# Share of Si replaced by Ge as a control parameter for the mean nearest-neighbour distance of Si3SnO8 (P2/m)

Calculations with SevenNet-0 in SevenNet 0.13.0 are used to find the share of Si replaced by Ge at which the mean nearest-neighbour distance of Si3SnO8 (P2/m) is 1.850 Å, within 0.005 Å. Runs can be performed at 0, 33.3, 66.7 and 100 % and at no other settings.

At 100 %, the first calculation yields 1.931 Å. The search began at an extreme of the available settings. The value obtained there was too high, which leaves only settings on one side. Of these, 66.7 % is taken next and gives 1.880 Å.

Linear estimation from the last two results places the target near 47 %. The closest setting available is 33.3 %, where the value is 1.851 Å. This value meets the target of 1.850 Å within the tolerance, and no further run is needed.

For reference, the runs described above are tabulated below in the sequence in which they were carried out.

| share replaced (%) | mean nearest-neighbour distance (Å) |
|---|---|
| 100 | 1.931 |
| 66.7 | 1.880 |
| 33.3 | 1.851 |